Among 10 crystals of space group P-62m, we want one whose effective hole mass comes to 0.817 mₑ, within 0.050 mₑ. The calculations use PBEsol in the unnamed code, one candidate at a time.

Before we start, it helps to look at the band gap of each candidate. These values come from earlier calculations:

<table>
<tr><th>candidate</th><th>band gap (eV)</th></tr>
<tr><td>Mg6SeS5</td><td>3.140</td></tr>
<tr><td>BaCl2</td><td>4.409</td></tr>
<tr><td>Sc5GaN6</td><td>0.734</td></tr>
<tr><td>SrLiP</td><td>1.212</td></tr>
<tr><td>Ca6SeS5</td><td>2.313</td></tr>
<tr><td>BaLiP</td><td>0.706</td></tr>
<tr><td>Mg6Se5S</td><td>2.481</td></tr>
<tr><td>ThNa2F6</td><td>6.668</td></tr>
<tr><td>CaLiP</td><td>1.278</td></tr>
<tr><td>Cs5AgTe3</td><td>1.028</td></tr>
</table>

For crystals of space group P-62m, a larger band gap mostly goes with a larger effective hole mass, as earlier results show. That helps us decide which candidate to try.

We begin with Mg6Se5S, and the result is 0.431 mₑ. Too low. So we look for a larger band gap and choose Mg6SeS5, at 3.140 eV. Its result is 0.540 mₑ. A linear estimate based on the last two results points to a band gap of about 4.815 eV. We pick BaCl2, whose band gap of 4.409 eV is nearest among the remaining crystals, and get 1.086 mₑ. This search ends without finding the crystal we wanted. According to the results so far and the rule we used to choose candidates, its band gap should lie between 3.140 eV and 4.409 eV. None of the untried candidates has a band gap in that range. Over all three runs, the closest result was the one for BaCl2, at 1.086 mₑ.